We seek, among 11 crystals that contain tin, a crystal whose bulk modulus is 50 GPa, to within 2 GPa. Candidates are calculated one after another with LDA in CP2K.

The mean nearest-neighbour distance of each candidate has been calculated before. The table that follows reports these results.

| candidate | structure | mean nearest-neighbour distance (Å) |
|---|---|---|
| SnSeS | P3m1 | 2.62 |
| Ge2Sn | P3m1 | 2.51 |
| Si5GeSn2 | Amm2 | 2.40 |
| SnP | rock salt | 2.74 |
| TiSnSe4 | P2/m | 2.57 |
| Si4GeSn3 | P2 | 2.45 |
| CdSnAs2 | I-42d | 2.60 |
| SnC | zinc blende | 2.15 |
| Ge2SnSe3 | P3m1 | 2.71 |
| SnPb2Te2S | P-3m1 | 3.02 |
| SnPb3Te3Se | P4/mmm | 3.07 |

Among crystals that contain tin, a larger mean nearest-neighbour distance has in earlier results mostly gone together with a lower bulk modulus. The search draws on this tendency. Starting with Ge2Sn, we obtain 60 GPa. This is too high, so a crystal with a larger mean nearest-neighbour distance comes next. It is CdSnAs2, with a mean nearest-neighbour distance of 2.60 Å, and it gives 59 GPa. The next candidate, Ge2SnSe3, has a larger mean nearest-neighbour distance of 2.71 Å, since the last result was too high. It gives 51 GPa. This value is close enough to the target of 50 GPa. The search among the crystals ends here.